Using PBEsol in VASP, we search for the biaxial strain in the (001) plane that gives MgZnO2 (Cm) a volume per atom of 11.776 Å³, within 0.020 Å³. The settings available for the runs were -1.5, -0.75, 0, +0.75 and +1.5 %, and no others.

The first run, at −1.5 %, gives 11.684 Å³. The value so far is too low. Since stretching a crystal usually gives it more volume, the next setting should lie on the side that corrects this, so we try 0 %, which gives 11.851 Å³. The straight line through the last two points meets the target at roughly −0.67 %. At −0.75 %, the closest available setting, the result is 11.770 Å³. This run, at −0.75 %, gives 11.770 Å³ and meets the target, so we stop after three runs.